The aim here is to find the pressure at which Al3B5N8 (Pmm2) has a minimum direct gap of 2.78 eV, within 0.02 eV. The minimum direct gap was calculated with rev-vdW-DF2 in Quantum ESPRESSO 7.5. The setting can take only the values 0, 2, 4 and 8 GPa, and no other values were available for the calculations.

We started at 0 GPa, which gives 3.01 eV. Because the first run was made at an extreme setting and its value came out too high, the search can move in one direction only. With 4 GPa, the result is 2.75 eV. With the target between the values at 0 GPa and 4 GPa, the next setting is 2 GPa, between the two, giving 2.83 eV. None of the settings reaches the target of 2.78 eV within the tolerance. It lies between the results for the neighbours 2 GPa and 4 GPa. Of these, 4 GPa is closer, giving 2.75 eV, and a straight line between the two results reaches the target at about 3.3 GPa.